**Matching a wanted electron affinity among films that contain tellurium**

There are 16 films that contain tellurium to choose from. We want one with an electron affinity of 2.884 eV, give or take 0.050 eV. Each candidate is calculated in turn with LAK in VASP. These calculations start from structures that were already relaxed with PBE. Past calculations have worked out the band gap for each of these crystals. The table below collects them.

```
candidate         crystal structure                     film  band gap (eV)
SrTe(110)                 rock salt                   11.9 Å            1.8
Ge3TeSeS(010)                    Cm                    8.0 Å            1.2
Pb2TeSe(11-20)                 R-3m                    9.0 Å            1.4
MgTe(10-10)                       –  12 Å, Te at the surface            3.1
MgCdTe2(11-20)                  R3m                    7.0 Å            2.3
CdPbTeSe(11-20)                 R3m                    8.7 Å            2.1
Cd2TeSe(11-20)                 P3m1                   11.3 Å            1.7
Cd3TeSeS(100)                  Imm2                    8.9 Å            1.6
Pb3TeSe2(100)                  Immm                    8.9 Å            1.1
Mg3Te2S(10-10)                    –   12 Å, S at the surface            3.1
MgCd4TeS4(100)                I-4m2                    8.6 Å            1.5
Ge2Sn2Te3Se(010)                 Cm                   10.8 Å            0.8
CdHgTeS(11-20)                    –   8 Å, Te at the surface            1.0
MgTe2(111)                     Pa-3                   12.3 Å            1.0
Mg3Te2Se(10-10)                   –  12 Å, Se at the surface            3.1
NaBiTeSe(11-20)                 R3m                    4.4 Å            1.9
```

Among films that contain tellurium, a larger band gap mostly goes with a smaller electron affinity, according to earlier results. The search uses this to pick the next candidate.

MgTe2(111) comes first. It gives 4.798 eV. The result is above the target. We turn to a crystal with a larger band gap: Mg3Te2S(10-10), at 3.1 eV. Its result is 2.898 eV. That is close enough to 2.884 eV. The search among the crystals ends here.